The question considered here is the biaxial strain in the (001) plane at which RbLiTa2O6 (Amm2) attains a volume per atom of 12.97 Å³, with a tolerance of 0.02 Å³. Calculations with revPBE, carried out in SIESTA 5.4.2, are used to answer it. Calculations are available only at -3, -2, -1 and 0 %.

The search begins at 0 %, where the result is 13.29 Å³.

So far the result is too high. It is known that stretching a crystal usually gives it more volume. The search therefore moves to -2 %, and the result there is 12.98 Å³. The result meets the target of 12.97 Å³ within the tolerance, so the search stops after two runs.